# Solution: a crystal among crystals that contain tantalum with a set band gap

Among 13 crystals that contain tantalum, we look for one with a band gap within 0.20 eV of 5.15 eV. Calculations with HSE06 in VASP 6.6.1 are run for one candidate at a time. The crystal structures were relaxed beforehand with r2SCAN.

We already know the mean atomic mass of each candidate. The values are these:

| candidate | mean atomic mass (u) |
|---|---|
| LaTaSn2O6 (Fm-3m) | 65 |
| Li4Ta3NbO12 (R3) | 43 |
| TaAlFe2 (Heusler) | 80 |
| BaCaScTaO6 (F-43m) | 50 |
| TaNbTe8 (P422) | 129 |
| TaAg (CsCl type) | 144 |
| TaRh (P4/mmm) | 142 |
| Ta2MoO8 (Cmm2) | 53 |
| Ta2CuO6 (P4_2/mnm) | 58 |
| LaTiTaNbO8 (P2) | 49 |
| TaNb3O10 (Pm) | 44 |
| Ta2O5 (C2/c) | 63 |
| La2TaAlO7 (Cmmm) | 54 |

For crystals that contain tantalum, earlier results show that mean atomic mass and band gap mostly move in opposite directions: a higher mean atomic mass usually means a smaller band gap. The choice follows from this.

The first candidate is TaRh, with a band gap of 0.00 eV.

Since the value is too low, we choose Li4Ta3NbO12, whose mean atomic mass is lower, at 43 u. Its result is 5.09 eV.

This crystal meets the target of 5.15 eV within the tolerance, so it is the one we wanted.